For CoPdSeO (R3m), the thickness of a film with (11-20) faces is to be found at which the surface energy comes to 0.54 J/m² ± 0.01 J/m². Each setting is calculated with PBE in Quantum ESPRESSO. Calculations are available only at the following settings: 4.8, 6.3, 7.9 and 9.5 Å.

Run 1 is made at 4.8 Å. It gives 0.58 J/m². The value obtained at the extreme setting used first is too high. This leaves only the settings on one side to be examined, beginning with 7.9 Å, for which the calculation gives 0.41 J/m². With the target between the values at 4.8 Å and 7.9 Å, the next setting is 6.3 Å, which lies between them. The result is 0.55 J/m². The result lies close enough to the target of 0.54 J/m², and the search stops after three runs.